The aim here is to find the thickness of a film with (110) faces at which TiRu (CsCl type) has a work function of 4.26 eV, give or take 0.01 eV, using calculations with revPBE in GPAW. Before any of these values were calculated, the structures were relaxed using PBE. The calculations can only be run at a fixed set of settings, however: 6.5, 8.7, 10.9 and 13.1 Å.

Starting at 10.9 Å, we obtain 4.31 eV. That is too high, and a single run does not show which way to go, so a second is made at 6.5 Å. It gives 4.43 eV.

That moved away from the target, so we turn round and try 13.1 Å on the other side, which gives 4.26 eV. Close enough to the target of 4.26 eV, that result ends the search.